This part of the work searches over biaxial strain in the (110) plane for Ir (fcc) until its in-plane stress matches −11.940 GPa to within 3.000 GPa, using MS2 calculations in VASP. Only -3, -1.5, +1.5 and +3 % are open to us as settings for the runs.

Starting from −3 %, we get −29.042 GPa. Our current value is too low, and more stretching needs more tensile stress. That tells us which side to search, so the next setting was +1.5 %, giving 12.060 GPa. Drawing a straight line through the last two results puts the target near −1.1 %. We ran the closest available setting, −1.5 %, and got −13.792 GPa. We are now within the tolerance of the target, so no further runs are needed. In total the search took three runs.